A search through films that contain tellurium for a wanted value of ionisation energy

The task is to find, among 10 films that contain tellurium, one whose ionisation energy is 4.42 eV to within 0.06 eV. Each candidate is calculated in turn with PBEsol in VASP.

For each candidate, the band gap is available from earlier calculations, as listed here.

```
candidate,crystal structure,film,band gap (eV)
CdTe(11-20),wurtzite,13.8 Å,1.4
GaIn3Te4(100),I-42m,8.3 Å,0.4
HgPb3Te3Se(010),Amm2,18.2 Å,0.5
Cd2SnTeSe2(11-20),P3m1,8.4 Å,0.3
MgCdTeS(11-20),R3m,6.5 Å,1.9
GeSnTeSe(110),P4mm,5.9 Å,0.8
Zn2Te3O8(001),C2/c,5.8 Å,3.3
GeSnTe2(11-20),C2/m,8.6 Å,0.3
Zn2TeS(11-20),P3m1,4.0 Å,2.9
Zn5TeSe3S(010),Imm2,6.0 Å,1.5
```

We can be guided by a trend seen before in films that contain tellurium: those with a larger band gap mostly have a higher ionisation energy.

We start with Zn2TeS(11-20). The calculation gives 5.88 eV. The result is above the target. The next candidate should have a smaller band gap, so we take GaIn3Te4(100) (0.4 eV) and obtain 4.96 eV. We are above the target, so we move to Cd2SnTeSe2(11-20), with a smaller band gap of 0.3 eV. Its result is 4.44 eV. We have found the crystal we were looking for, which ends the search.